**Search for the biaxial strain in the (001) plane that gives TiWO5 (Pmc2_1) the wanted in-plane stress**

For TiWO5 (Pmc2_1), the biaxial strain in the (001) plane was sought at which the calculated in-plane stress equals 1.0 GPa within 0.1 GPa. All runs used PBE in VASP. At -2, -1, +1 and +2 %, and at no other setting, runs could be performed.

The first run, at −1 %, gives −0.6 GPa. Given that more stretching needs more tensile stress, and that the value so far is too low, the next setting is +1 %. It gives 0.6 GPa. Joining the last two runs by a straight line gives an estimate of about +1.7 %, and the closest setting that can be used, +2 %, gives 1.0 GPa. This lies within the tolerance, so the search ends here.